### How the strain along [0001] under uniaxial stress can bring HfMn6Sn6 (P6/mmm) to a wanted density

This part of the report searches for the strain along [0001] under uniaxial stress that gives HfMn6Sn6 (P6/mmm) a density of 8.795 g/cm³, within 0.010 g/cm³, based on calculations with PET-OMat-S in UPET. Only the settings -1.5, -0.75, 0, +0.75 and +1.5 % were available for the runs.

A first run was made at 0 % and gave 8.895 g/cm³. Physics gives a clear hint here: stretching a crystal usually lowers its density. With the value too high, the next setting to try was +0.75 %, and it produced 8.844 g/cm³. Drawing a straight line through the last two results, the target would be reached at about +1.47 %. The closest setting available is +1.5 %, and it gives 8.791 g/cm³. Since this result lies within the tolerance, the search was complete after three runs.